Goal: an elastic constant C44 of 77.6 GPa, within 4.0 GPa, among 14 crystals that contain rhodium. Method: PET-OMat-S in UPET, applied to one candidate after another.

For each candidate, earlier calculations provide the volume per atom. These values are collected below.

\begin{tabular}{lr}
\hline
candidate & volume per atom (Å³) \\
\hline
Cu6PtRh (P-6m2) & 12.690 \\
In2Rh (P4/mmm) & 21.770 \\
LaYAl4Rh6 (P6/mmm) & 17.380 \\
Cu6RhIr (P-6m2) & 12.572 \\
Co2Rh2Ru (I4/mmm) & 12.836 \\
AlRh (NiAs type) & 14.220 \\
ZnNiAuRh (F-43m) & 14.067 \\
Cs4CuRhC4 (P-3m1) & 29.286 \\
Al3CuPtRh3 (P4mm) & 13.604 \\
TiMnRh2 (Heusler) & 14.484 \\
AlRh (CsCl type) & 13.507 \\
Al6NiPtRh4 (P4/mmm) & 13.494 \\
Al4CoRh2Ru (P4mm) & 13.074 \\
Cs4AgRhC4 (P-3m1) & 30.500 \\
\hline
\end{tabular}

Among crystals that contain rhodium, a larger volume per atom mostly goes with a lower elastic constant C44. Earlier results show this. It guides which candidate to try next.

The first candidate is Cs4CuRhC4. Its elastic constant C44 comes out as 3.9 GPa. The last result is too low. So the next candidate has a smaller volume per atom: LaYAl4Rh6, at 17.380 Å³. It gives 67.6 GPa. The linear estimate from the last two results is a volume per atom of about 15.511 Å³. Among the remaining candidates, TiMnRh2 is nearest, with 14.484 Å³. The result is 80.0 GPa. This is the crystal we were looking for. Its result matches the target, 77.6 GPa.